Among 11 crystals of space group I4/mmm that contain copper, a crystal with a formation energy of 0.09 eV/atom within 0.02 eV/atom is sought. The formation energy is calculated for one candidate at a time, with PBE in Quantum ESPRESSO 7.5. The volume per atom of each candidate is known from earlier calculations and is listed below.

```
candidate  volume per atom (Å³)
Al3Cu                    15.169
CuAuSn                   18.740
ZnCu2                    12.603
GaCu2                    13.069
Cu3Pt2                   13.412
TlCu2S2                  19.639
Co2Cu                    11.252
Co4Cu3Ag                 12.204
Cu2Pb                    17.947
Hf2Cu                    18.869
CoNi2Cu2                 11.300
```

Among crystals of space group I4/mmm that contain copper, a larger volume per atom has mostly gone with a lower formation energy in earlier results. The choice of candidate is guided by this.

Calculation of the first candidate, TlCu2S2, yields -0.26 eV/atom. As the last value lies below the target, GaCu2, with a smaller volume per atom of 13.069 Å³, follows. It yields -0.06 eV/atom. A smaller volume per atom is sought because the last value is too low. The candidate Co2Cu (11.252 Å³) is taken and gives 0.12 eV/atom. The last two results, joined by a straight line, point to a volume per atom of about 11.555 Å³. The candidate CoNi2Cu2, with 11.300 Å³, lies closest and gives 0.10 eV/atom. This crystal is therefore the one sought, and the search ends after four runs.